Finding the pressure that gives Rh (hcp) a target lattice parameter c

I searched for the pressure that gives Rh (hcp) a lattice parameter c of 4.3471 Å, accepting a deviation of 0.0010 Å. All runs used rSCAN with GPAW 26.7.0. Calculations can only be run at the following settings: 0, 1.5, 3, 4.5 and 6 GPa.

At 6 GPa, the calculation gives 4.3409 Å. At this point the result is too low. It is known that pressure usually shortens the lattice parameters, so the search moves to 4.5 GPa. This gives 4.3477 Å. The result is within the tolerance, which ends the search after two runs.